Among 16 sheets that contain tellurium, we seek a crystal whose minimum direct gap equals 2.271 eV to within 0.030 eV. Candidates are calculated one after the other with PBE+D3(BJ), using VASP 6.6.1. For each candidate, the table below gives the mean nearest-neighbour distance obtained in previous calculations.

```
candidate                            form  mean nearest-neighbour distance (Å)
MoTe2                parallel, Te over Te                                 2.72
GaInTe2              parallel, Te over Ga                                 2.70
GaTe           parallel, Te over a hollow                                 2.56
Bi2Sb2TeSe4S                 single layer                                 2.83
Bi4Te3S3                         2 layers                                 2.86
GaTeCl                           2 layers                                 2.35
HgSnTeSe                     single layer                                 2.79
In6Te2Se3S                       2 layers                                 2.67
InSbTe2S                         3 layers                                 2.85
SbAsTeSe2         turned 180°, Se over As                                 2.77
ScBi2SbTe4Se2                single layer                                 2.89
ScAsTeSe2                    single layer                                 2.72
BiSbTe2S          turned 180°, Te over Te                                 2.96
Bi2Sb2TeSe3S2                    2 layers                                 2.81
Bi2Sb4Te7Se2                 single layer                                 3.00
Sc2Te2Se             parallel, Te over Se                                 2.77
```

Among sheets that contain tellurium, a larger mean nearest-neighbour distance has mostly gone with a smaller minimum direct gap in earlier results, and the choice is made accordingly. The first calculation, for GaInTe2, yields a minimum direct gap of 0.899 eV. Since the value is too low, the search moves to a smaller mean nearest-neighbour distance and takes GaTeCl (2.35 Å), which yields 2.255 eV. Since this crystal matches the target of 2.271 eV, the search concludes with it.